For TiWO5 (Amm2), the question is what strain along [010] under uniaxial stress gives a mean nearest-neighbour distance of 1.8794 Å, within 0.0004 Å. Runs at different settings were calculated in VASP with LDA. Calculations can only be carried out at the following settings: -1.6, -0.8, 0, +0.8 and +1.6 %.

At −1.6 %, the first calculation gives 1.8670 Å. Because stretching a crystal usually moves its atoms apart, and the value at this point is too low, it makes sense to move to 0 %. This run gave 1.8745 Å. The last two results suggest, using a straight line, that the target lies at about +1.05 %. The run at +0.8 %, the nearest available setting, gives 1.8781 Å. The change went the right way without reaching the target. Going further, to +1.6 %, gives 1.8792 Å. Since this lies within the tolerance, no further runs are needed.